Searching crystals of space group Pm for a chosen effective hole mass

Here is our question. Which of 11 crystals of space group Pm has an effective hole mass of 0.50 mₑ, within 0.06 mₑ? We calculate the effective hole mass for one candidate at a time, using PBEsol in GPAW.

We already know the band gap for every candidate from earlier calculations. Here they are.

\begin{tabular}{lr}
\hline
candidate & band gap (eV) \\
\hline
MgZnCd2Se4 & 1.070 \\
Al10Sb3As2P5 & 0.600 \\
CsGeI2F & 0.895 \\
Mg2ZnCdSO3 & 0.720 \\
MgZnGe2O4 & 1.712 \\
ZrHfTiGeO8 & 1.901 \\
Y2Al3B3N8 & 1.287 \\
Al3Ga2InSb6 & 0.579 \\
LaLu4Sc3S12 & 1.509 \\
Al10Sb5As2P3 & 0.557 \\
Al8SbAs7 & 1.203 \\
\hline
\end{tabular}

We can use earlier results for crystals of space group Pm. In these, a larger band gap usually comes with a larger effective hole mass. So the band gap helps us choose.

1. First we calculate MgZnGe2O4. The result is 4.44 mₑ.
2. This result is too high. So we pick a crystal with a smaller band gap. We choose Al10Sb5As2P3, whose band gap is 0.557 eV. It gives 0.26 mₑ.
3. A linear estimate from the last two results places the target near a band gap of 0.623 eV. The closest remaining candidate is Al10Sb3As2P5, at 0.600 eV, giving 0.29 mₑ.
4. The value lies below the target. The next candidate should have a larger band gap. Mg2ZnCdSO3 has 0.720 eV, and it gives 0.52 mₑ.

Here we have found the crystal we were looking for. No more candidates need checking.